**Searching films that contain antimony for a target ionisation energy**

The search covers 14 films that contain antimony and seeks an ionisation energy of 5.33 eV, within 0.03 eV, using r2SCAN in GPAW 26.7.0 for one candidate after another.

For each candidate, the band gap is already known from earlier calculations:

```json
[
  {"candidate": "NaMgSb(101)", "crystal structure": "P4/nmm", "film": "11.8 Å", "band gap (eV)": 0.926},
  {"candidate": "AlIn2SbP2(010)", "crystal structure": "Imm2", "film": "10.7 Å", "band gap (eV)": 0.677},
  {"candidate": "CaZn2Sb2(10-11)", "crystal structure": "P-3m1", "film": "13.6 Å", "band gap (eV)": 0.612},
  {"candidate": "Ga2In2SbAs3(010)", "crystal structure": "Cm", "film": "10.6 Å", "band gap (eV)": 0.903},
  {"candidate": "Al2GaSbAs2(100)", "crystal structure": "I-4m2", "film": "6.3 Å", "band gap (eV)": 0.269},
  {"candidate": "Al5SbAs3P(010)", "crystal structure": "Cm", "film": "8.1 Å", "band gap (eV)": 1.498},
  {"candidate": "Al4InSb4P(100)", "crystal structure": "I-4", "film": "19.2 Å", "band gap (eV)": 0.821},
  {"candidate": "Al2SbAs(11-20)", "crystal structure": "P3m1", "film": "8.4 Å", "band gap (eV)": 1.673},
  {"candidate": "GaSb(10-10)", "crystal structure": "wurtzite", "film": "14.9 Å", "band gap (eV)": 0.671},
  {"candidate": "Ge2BiSbTe5(010)", "crystal structure": "Cm", "film": "6.1 Å", "band gap (eV)": 1.038},
  {"candidate": "AlInSbP(11-20)", "crystal structure": "R3m", "film": "8.5 Å", "band gap (eV)": 1.402},
  {"candidate": "Ga2InSbAs2(100)", "crystal structure": "Imm2", "film": "8.4 Å", "band gap (eV)": 1.184},
  {"candidate": "CdSb(001)", "crystal structure": "Pbca", "film": "8.5 Å", "band gap (eV)": 1.040},
  {"candidate": "AlGaSbAs(11-20)", "crystal structure": "P3m1", "film": "6.3 Å", "band gap (eV)": 0.727}
]
```

The search relies on a trend from earlier results for films that contain antimony: where the band gap is larger, the ionisation energy is mostly higher as well.

The first candidate is Al2GaSbAs2(100). Its ionisation energy is 5.14 eV. Since the value lies below the target, the search picks CaZn2Sb2(10-11), whose band gap of 0.612 eV is larger. It gives 4.02 eV. With CaZn2Sb2(10-11), the result drifts away from the target, so the rule based on the band gap does not hold here. Since the value lies below the target, the search picks Al5SbAs3P(010), whose band gap of 1.498 eV is larger. It gives 5.60 eV. A straight line through the last two results reaches the target at a band gap near 1.347 eV. Nearest among those left is AlInSbP(11-20) (1.402 eV), with a result of 5.32 eV. This crystal meets the target of 5.33 eV, so no further candidate follows.